# Finding the biaxial strain in the (001) plane that gives Fe5Co3Ni2 (Cmmm) its wanted density of states near the Fermi level

Which biaxial strain in the (001) plane gives Fe5Co3Ni2 (Cmmm) a density of states near the Fermi level of 1.090 states/eV per atom, within 0.006 states/eV per atom, is the question here, and calculations with PBEsol in GPAW settle it. We restrict the runs to -1, 0, +1 and +2 %, and no intermediate settings are computed.

We begin at 0 % and obtain 1.127 states/eV per atom.

This is too high, and a single run does not show which way to go, so a second run follows at +2 %. It gives 1.042 states/eV per atom.

A linear estimate places the target at about +0.9 %. Taking the nearest available setting, +1 %, we obtain 1.088 states/eV per atom.

This meets the target of 1.090 states/eV per atom within the tolerance, so no further runs are needed.